For Ga2BAs3 (Imm2), we are looking for the biaxial strain in the (010) plane that gives a band gap of 0.897 eV within 0.010 eV. Each run is an LAK calculation in VASP. For the geometry, we relied on structures relaxed earlier with PBE. For now, the set of settings we can run is limited to -3, -2, -1 and 0 %.

At 0 %, the starting point, the result is 0.951 eV.
A value that is too high from the very end of the range narrows things down to one side. Our next run therefore used -1 %, and it returned 0.938 eV.
We are heading the right way and need to go further, so the next run is at -3 %. It comes out at 0.739 eV.
Between -3 % and -1 % the value crosses the target, so -2 % was next. It gives 0.896 eV.
That is within the tolerance, so the search ends here after four runs.
Between the runs, the value would hit exactly 0.897 eV at roughly -1.98 %, going by interpolation.